Search for the pressure that brings the density of Ta5NbN6 (R3) to 11.65 g/cm³, within 0.03 g/cm³. The values are calculated with PBE in SIESTA. The set of possible settings is fixed. It consists of 0, 3, 6, 9 and 12 GPa.

A first calculation at 0 GPa yields 11.37 g/cm³. Because pressure raises the density and the current value is too low, the next setting to try is 3 GPa. This yields 11.51 g/cm³. A straight line through the last two runs reaches the target at about 6.0 GPa. The nearest available setting is 6 GPa. It gives 11.65 g/cm³. This lies within the tolerance. The search ends.